## Dependence of the band gap of InHO2 (Pmn2_1) on biaxial strain in the (001) plane

The biaxial strain in the (001) plane at which InHO2 (Pmn2_1) attains a band gap of 4.147 eV, within 0.010 eV, is sought through calculations with PBE0@PBE in GPAW. All structures are those obtained by prior relaxation with PBE. Values exist only at -3.6, -2.4, -1.2 and 0 %, with no intermediate settings.

Initially, at 0 %, the value is 3.953 eV. With the first run at the end of the range already too low, the remaining candidates lie on one side. Of these, -1.2 % comes next and gives 4.096 eV. Going further in the same direction, the run at -3.6 % gives 4.148 eV. This is within the tolerance of the target, and the search ends. Interpolation between the runs places the exact value of 4.147 eV at about -3.55 %.

The runs described above are listed below in the order performed.

\begin{tabular}{lr}
\hline
strain (\%) & band gap (eV) \\
\hline
0 & 3.953 \\
-1.2 & 4.096 \\
-3.6 & 4.148 \\
\hline
\end{tabular}